The question is at which thickness of a film with (110) faces the band gap of AlAs (zinc blende) reaches 1.27 eV, within 0.04 eV. Calculations with r2SCAN in VASP 6.6.1 answer it. The crystal structures had been relaxed beforehand with PBEsol. Calculations are available only at 6, 10, 14.1 and 18.1 Å, so the answer must be chosen from these settings.

Starting at 10 Å gives 1.07 eV.

The result lies below the target, but one run cannot tell which way the setting should move. A run at 14.1 Å gives 1.14 eV.

Still short of the target, the search continues in the same direction at 18.1 Å, which yields 1.25 eV.

With this result inside the tolerance, the search stops.